For Pb2SeS (P4/mmm), the biaxial strain in the (001) plane was sought at which the minimum direct gap equalled 0.75 eV to within 0.02 eV. The runs used HSE06@PBE in GPAW. The crystal structures had been relaxed with PBE before these calculations. Calculations could be carried out only at -2.4, -1.2, 0, +1.2 and +2.4 %.

A first calculation was made at 0 %. The result was 0.70 eV. The result was too low. With only one point, the direction was unknown, so +2.4 % was tried next, and it gave 0.87 eV. The last two runs, joined by a straight line, pointed to about +0.7 %. At +1.2 %, the closest available setting, the result was 0.79 eV. The search ended without a setting that met the tolerance. The target of 0.75 eV lay between the results for the neighbouring settings 0 % and +1.2 %, but neither was close enough. The closer of the two was +1.2 %, with 0.79 eV. A straight line between the two results reached the target at about +0.7 %.

The runs are tabulated below in the order in which they were performed.

```json
[
  {"strain (%)": 0, "minimum direct gap (eV)": 0.70},
  {"strain (%)": 2.4, "minimum direct gap (eV)": 0.87},
  {"strain (%)": 1.2, "minimum direct gap (eV)": 0.79}
]
```